Formation energy as the selection criterion among crystals that contain zirconium

Among 14 crystals that contain zirconium, one with a formation energy of −1.171 eV/atom, within 0.100 eV/atom, was sought. Candidates were calculated one after another with r2SCAN in the unnamed code. Earlier calculations had already given the mean nearest-neighbour distance for every candidate. These values are shown in the table.

| candidate | mean nearest-neighbour distance (Å) |
|---|---|
| Ba3ZrSn2O9 (P4/mmm) | 2.240 |
| BaSrZrNbO6 (F-43m) | 2.209 |
| ZrSn3O8 (P2) | 2.037 |
| Zr3Al2MoN2 (P3m1) | 2.379 |
| ZrHfTi2N4 (P4mm) | 2.111 |
| ZrHf2C3 (I4/mmm) | 2.318 |
| ZrO2 (P4_2/nmc) | 2.074 |
| Zr3Al3Cu2Rh (P-62m) | 2.603 |
| ZrW3O8 (P1) | 2.027 |
| Zr2NbAl3N6 (P3m1) | 2.111 |
| ZrTaNb2N4 (P3m1) | 2.208 |
| Zr3AlN (Cmcm) | 2.395 |
| Zr3GeO8 (I4/mmm) | 2.134 |
| Zr2TiNiSi4 (Pm) | 2.495 |

For crystals that contain zirconium, earlier results indicated that the formation energy was mostly higher when the mean nearest-neighbour distance was larger. Candidates were picked on that basis.

Candidate 1, Zr2TiNiSi4, gave a formation energy of −0.626 eV/atom. The result lay above the target. The next candidate, Zr3AlN, had a smaller mean nearest-neighbour distance (2.395 Å) and gave −1.105 eV/atom. It matched −1.171 eV/atom within the tolerance, which identified it as the crystal looked for. The search took two runs.